The aim of this search is the biaxial strain in the (0001) plane that brings the in-plane stress of Ge3Sn3N8 (P-6) to 4.6 GPa within 0.6 GPa. All runs use PBE in VASP 6.6.1. Runs are possible only at -2.4, -1.2, +1.2 and +2.4 %, so the answer has to come from these settings.

My first calculation was at −2.4 %. The result is −5.5 GPa.

The value so far was too low. Since more stretching needs more tensile stress, I moved to −1.2 %, on the side this points to, and obtained −2.8 GPa.

On a linear estimate through the last two runs, the target lies at about +2.1 %. I used +2.4 %, the nearest available, and obtained 5.9 GPa.

With the target bracketed by −1.2 % and +2.4 %, I chose +1.2 % between them. The result is 2.9 GPa.

The search stops here without success. Between the neighbouring settings +1.2 % and +2.4 %, the result passes the target of 4.6 GPa, but neither of them comes within the tolerance. Of the two, +2.4 % is closer, giving 5.9 GPa. Linear interpolation between their results puts the target at about +1.9 %.